For ZrTi2TaSi4 (Pmm2), the task is to tune the pressure until the density is 6.63 g/cm³ to within 0.03 g/cm³. The calculations were done with PBEsol in VASP. For reference, the setup only allows runs at 0, 3, 6, 9 and 12 GPa.

The first setting tried is 0 GPa, which gives 6.44 g/cm³.

The value so far is too low. Since pressure raises the density, the next setting to try is 3 GPa, which gave 6.63 g/cm³.

This one is inside the tolerance, which ends the search.